## Pressure of SnSe (rock salt) as a function of volume per atom

For SnSe (rock salt), the volume per atom is sought that gives a pressure of -4.5 GPa, with a tolerance of 0.2 GPa. All runs use PBEsol+D3(BJ) in VASP 6.6.1. The protocol allows calculations at 25.148, 26.309, 26.563 and 28.907 Å³ and at no intermediate or further settings.

Starting at 26.563 Å³, the calculation yields -2.7 GPa. The current result is too high. It is known that a smaller volume means a higher pressure, so the search moves to 28.907 Å³, where the value is -4.4 GPa. This is within the tolerance, and the search ends.